Which of 10 crystals that contain germanium has a Debye temperature of 1018 K, within 20 K? The candidates were calculated one at a time with PET-OMat-S in UPET 0.3.1 to answer this.

For each candidate, the mean nearest-neighbour distance is already known from previous calculations and is shown below.

```
candidate,structure,mean nearest-neighbour distance (Å)
Nb3Ir3Si2GeSn,Pm,2.5008
Zn2AuPdGe2,R3m,2.5916
CoNi3SiGe,P3m1,2.3442
Co3W3SiGe2,P-62m,2.3988
V2Co4Si3Ge,Amm2,2.3159
VW3Si7Ge,Cm,2.6036
Si4GeC5,P3m1,1.9031
ZnCu2GeSe4,I-4,2.4316
Ge2BiSb3Te8,Cm,2.9195
ZrPt7Si5Ge3,Pm,2.4967
```

Earlier results for crystals that contain germanium show that those with a larger mean nearest-neighbour distance mostly have a lower Debye temperature, and this guided the choice of candidates. For VW3Si7Ge, the first candidate, the calculated Debye temperature is 565 K. As the result falls short of the target, V2Co4Si3Ge, with a smaller mean nearest-neighbour distance of 2.3159 Å, is calculated next and gives 392 K. The value for V2Co4Si3Ge runs counter to the rule of thumb and moves away from the target, so the mean nearest-neighbour distance alone does not settle the matter, and the search continues. To raise the value, the search moves to a smaller mean nearest-neighbour distance and takes Si4GeC5 (1.9031 Å), which gives 1008 K. This is the crystal that was sought, and the search ends here.